Target: minimum optical phonon frequency of 40.65 cm⁻¹, tolerance 4.00 cm⁻¹, among 9 crystals of space group I-4m2. Minimum optical phonon frequency is computed per candidate, using PET-OMat-S in UPET 0.3.1.

For each candidate, bulk modulus is already known from earlier calculations:

```
candidate,bulk modulus (GPa)
Mg5TeSe4,41.9
Mg5TeS4,48.7
AlGa2SbP2,64.2
MgZn2Se2S,55.3
Al5Sb3As2,55.0
Ti2V2CN,154.5
In3AsP2,54.0
Nb4CN2,249.1
LiLaSb2O7,70.5
```

The choice follows a trend seen before in crystals of space group I-4m2. A higher bulk modulus there mostly means a higher minimum optical phonon frequency.

Starting point In3AsP2, result 55.35 cm⁻¹. This is too high, so a crystal with a lower bulk modulus comes next: Mg5TeSe4, whose bulk modulus is 41.9 GPa. It gives 42.41 cm⁻¹. This crystal meets the target within tolerance. The search stops here.